The question is which of 12 crystals that contain silicon reaches a minimum direct gap of 2.400 eV, within 0.200 eV. Each candidate is calculated in turn, with LDA in Quantum ESPRESSO 7.5. These calculations start from structures relaxed with another method, r2SCAN.

The table gives the known mean atomic mass of each candidate.

```
candidate,structure,mean atomic mass (u)
SiO2,rutile,20.03
SiO2,C222_1,20.03
SiGeSn2O8,I-4m2,38.84
Si2GeC,I-42d,35.20
La3SiI5,P-1,119.92
Ge2SiN4,P2_1/m,32.77
Si2PbC3,P6_3mc,49.90
MgSiAs2O8,Amm2,27.52
BeSiN2,Pca2_1,16.28
Zr2HfSiO8,Immm,43.08
Mg2SiGeO6,Cm,24.53
CrSi2,P6_222,36.06
```

The choice uses a trend seen before in crystals that contain silicon. Crystals of this kind with a higher mean atomic mass mostly have a smaller minimum direct gap.

SiO2 (C222_1) is calculated first. The minimum direct gap is 5.507 eV.

The result is too high. Next is a crystal with a higher mean atomic mass: Si2PbC3, with 49.90 u. It gives 1.117 eV.

A linear estimate places the target near a mean atomic mass of 41.17 u. The next candidate is Zr2HfSiO8 (43.08 u), the closest of those remaining, with a result of 2.419 eV.

It matches 2.400 eV within the tolerance. The search ends with this crystal.